Which thickness of a film with (11-20) faces brings the electron affinity of MgZnCd2S4 (P3m1) to 3.578 eV, within 0.009 eV, was established by successive HSE06@PBE calculations with GPAW 26.7.0. Before the calculations, the structures were relaxed with PBEsol. Only the settings 4, 6, 8 and 10 Å can be examined, as the runs are restricted to these values.

At 10 Å, the initial run yields 3.601 eV. With the first run placed at one end of the range of settings and its result too high, the remaining candidates all lay on one side, and the following run, at 8 Å, gave 3.578 eV. This is close enough to the target of 3.578 eV, and the search ended after two runs.